Goal: which of 10 crystals that contain aluminium has a band gap of 4.5 eV, within 0.1 eV? Band gap calculated one candidate at a time, with r2SCAN in VASP. Structures were relaxed beforehand with a different method, PBE. Known mean atomic mass for each candidate:

```
candidate            mean atomic mass (u)
Al3GaO6 (Cm)                         24.7
Zr3Hf3Al6C10 (P3m1)                  49.6
AlGa4N5 (Imm2)                       37.6
Sc2AlGaN4 (Cm)                       30.3
AlGa2SbP2 (Cm)                       58.4
YAl2Ga2N5 (Cm)                       35.2
TaNbAl6 (C2/m)                       54.5
AlCo (CsCl type)                     43.0
HfCr2AlN4 (P2/m)                     45.7
AlGaCu2O4 (Pnnm)                     36.0
```

For crystals that contain aluminium, a higher mean atomic mass mostly goes with a smaller band gap. That is from earlier results. We use it to pick the next candidate. Began with AlCo, which gives 0.0 eV. Under target, so lower mean atomic mass next. Candidate Al3GaO6, mean atomic mass 24.7 u. Result: 4.4 eV. This is the one. We stop here.